Locating a target maximum zone-centre phonon frequency without LO shift among crystals of space group P-3m1

Among 14 crystals of space group P-3m1, one with a maximum zone-centre phonon frequency without LO shift of 301.80 cm⁻¹, within 20.00 cm⁻¹, is sought. Candidates are calculated one at a time with PBEsol in CP2K. The table gives the known mean atomic mass of each candidate.

| candidate | mean atomic mass (u) |
|---|---|
| Pb3TeSe2 | 151.2 |
| AlAuS2 | 72.0 |
| La2SeO2 | 77.8 |
| Bi2SbS3 | 106.0 |
| Hf2As2S | 107.8 |
| Hf2SN2 | 83.4 |
| Al2GaInSe6 | 71.2 |
| RbAgBr2 | 88.3 |
| CdPb2S3 | 103.8 |
| AlAuSe2 | 95.5 |
| ScGa2InS6 | 49.2 |
| Zn2PbN2 | 73.2 |
| VMoN2 | 43.7 |
| Au3Bi2 | 201.8 |

Among crystals of space group P-3m1, a higher mean atomic mass has mostly come with a lower maximum zone-centre phonon frequency without LO shift in earlier results, which guides the selection. Starting with AlAuS2, the result is 383.09 cm⁻¹. Too high. Moving to a higher mean atomic mass, the next candidate is AlAuSe2 (95.5 u), which gives 296.63 cm⁻¹. This crystal is therefore the one sought, found after two runs.